### The biaxial strain in the (0001) plane at which SiC (P3m1) attains a prescribed mean nearest-neighbour distance

At which biaxial strain in the (0001) plane does the mean nearest-neighbour distance of SiC (P3m1) come to 1.8944 Å, within a tolerance of 0.0004 Å? Calculations with PBEsol, carried out in the unnamed code, are used to answer this. Runs were possible at 0, +1.2, +2.4 and +3.6 % only, and the discussion below is confined to these settings.

The first calculation, at 0 %, gives 1.8849 Å. At +1.2 %, the calculation gives 1.8933 Å. This setting was selected because the preceding value was too low and because stretching a crystal usually moves its atoms apart. The value moved towards the target but did not reach it. A calculation further along, at +2.4 %, gives 1.8953 Å. The results for the adjacent settings +1.2 % and +2.4 % bracket the target of 1.8944 Å, and no setting lies between them. Since neither result is within the tolerance, the search concludes without success. The best available setting is +2.4 %, which gives 1.8953 Å, while linear interpolation places the target at about +1.9 %.